Candidates are drawn from 11 crystals of three elements, and for each in turn the effective electron mass is calculated with PBEsol in Quantum ESPRESSO. The aim is a value of 0.32 mₑ, within 0.06 mₑ. The table below lists the minimum direct gap for each candidate, taken from earlier calculations.

```
candidate     structure  minimum direct gap (eV)
Na3LiS4           P-6m2                     1.05
Li7AgO4              Cm                     2.14
VCoSi      half-Heusler                     1.02
YScN2             P-4m2                     1.94
Sr2CaTe3          P-3m1                     2.36
Li2CO3             C2/c                     5.19
ZnCdSe2            P3m1                     0.63
Al3BN4               Pm                     4.25
Li3AlH6             R-3                     3.66
V2Te2O9            Fdd2                     2.13
YGa5N6               Cm                     1.79
```

For crystals of three elements, earlier calculations indicate that the effective electron mass is mostly larger where the minimum direct gap is larger. The selection of candidates follows this trend. Starting with ZnCdSe2, one obtains 0.07 mₑ. The value lies below the target, so VCoSi, whose minimum direct gap of 1.02 eV is larger, is calculated next, giving 0.33 mₑ. As the value meets the target of 0.32 mₑ within the tolerance, the search ends with this crystal.